For ZrO2 (P4_2/nmc), we look for the biaxial strain in the (110) plane at which the volume per atom equals 11.55 Å³ within a tolerance of 0.03 Å³. The answer is found by running MACE-MPA-0 calculations in MACE at several settings. The settings available for runs are -3.6, -2.4, -1.2 and 0 %, and each run uses exactly one of them.

A first calculation at 0 % returns 11.76 Å³. The result up to here was too high. Given that stretching a crystal usually gives it more volume, the appropriate next setting was −1.2 %, and it gave 11.54 Å³. The result falls within the tolerance around the target 11.55 Å³, which ended the search after two runs.